### The strain along [0001] under uniaxial stress that gives InAlSb2 (R3m) a chosen minimum direct gap

At which strain along [0001] under uniaxial stress does InAlSb2 (R3m) have a minimum direct gap of 0.32 eV, to within 0.01 eV? We address this with PBE calculations in VASP 6.6.1. Only the settings -3, -2, -1 and 0 % were available for the runs.

We begin at -3 %. The result is 0.39 eV. Since the first setting lies at one end of the range, a result that is too high leaves only one side open. The search moves to -2 %. This run gives 0.32 eV. The result is within the tolerance. No further runs are needed.